Using HSE06 in the unnamed code, we search for the shear strain between [001] and [110] at which the mean nearest-neighbour distance of GaAs (zinc blende) comes to 2.4269 Å, allowing a deviation of 0.0020 Å. We can run the calculation only at 0, +2.25, +4.5 and +6.75 %.

The first run, at 0 %, gives 2.4607 Å. With the first run at the outermost setting and its value too high, all remaining settings lie on a single side. The calculation therefore continues with +4.5 %, which yields 2.4374 Å. From a linear estimate through the last two points, the target lies at about +6.5 %. At +6.75 %, the closest available setting, the calculation gives 2.4266 Å. The value falls within the tolerance, which concludes the search.